# Finding the strain along [110] under uniaxial stress that gives Au2WS4 (P-42m) a chosen uniaxial stress

At which strain along [110] under uniaxial stress does the uniaxial stress of Au2WS4 (P-42m) come to −1.285 GPa, within 0.100 GPa? We determine this with PBE+D3(BJ) in GPAW. Calculations are possible at -3, -1.5, +1.5 and +3 % and at no intermediate or further settings.

A first calculation at +3 % gives 1.293 GPa.

The value so far is too high. Since more stretching needs more tensile stress, the next run moves to −1.5 %, which gives −0.625 GPa.

A straight line through the last two runs reaches the target at about −3.0 %. The nearest available setting is −3 %, and it gives −1.237 GPa.

The value falls within the tolerance, and the search concludes here.